### Adjustment of pressure to reach a prescribed density of states near the Fermi level for Lu2Sc2Si3 (P-6m2)

At which pressure does the density of states near the Fermi level of Lu2Sc2Si3 (P-6m2) come to 0.715 states/eV per atom, within 0.008 states/eV per atom? This is answered by PBEsol calculations carried out in VASP 6.6.1. Calculations can be carried out only at 0, 2, 4, 6 and 8 GPa.

Starting at 0 GPa, the result is 0.760 states/eV per atom. The opening run at the outermost setting gave too high a value. The search was accordingly continued on the only side left, with 4 GPa, for which 0.674 states/eV per atom was obtained. Linear estimation from the last two runs gives about 2.1 GPa. The run is made at 2 GPa, the closest available, with the result 0.714 states/eV per atom. Since the target is reached within the tolerance, the search is complete.